Which of 8 crystals of space group Fm-3m had a band gap of 0.8 eV, within 0.1 eV? The band gap was calculated for one candidate at a time with PBEsol in the unnamed plane-wave code. Earlier calculations had already given the shortest interatomic distance of each candidate, as listed below.

\begin{tabular}{lr}
\hline
candidate & shortest distance (Å) \\
\hline
Rb2InAgCl6 & 2.521 \\
WGe2 & 2.619 \\
HfMnF6 & 1.999 \\
LiScTl2Cl6 & 2.455 \\
K3MoF6 & 2.036 \\
BeBr2 & 2.768 \\
Cs2AlTlH6 & 1.788 \\
Be2C & 1.867 \\
\hline
\end{tabular}

This rule held for crystals of space group Fm-3m in earlier results: those with a larger shortest interatomic distance mostly had a smaller band gap. It shaped the order of the search.

1. WGe2 was calculated first. Its band gap came to 0.0 eV.
2. The result fell short, so a crystal with a smaller shortest interatomic distance came next. LiScTl2Cl6, at 2.455 Å, gave 3.7 eV.
3. A straight line through the last two results put the target at a shortest interatomic distance of about 2.584 Å. Of the remaining candidates, Rb2InAgCl6 came nearest, with 2.521 Å, and it gave 0.8 eV.

With that result, the search had found its crystal after three runs.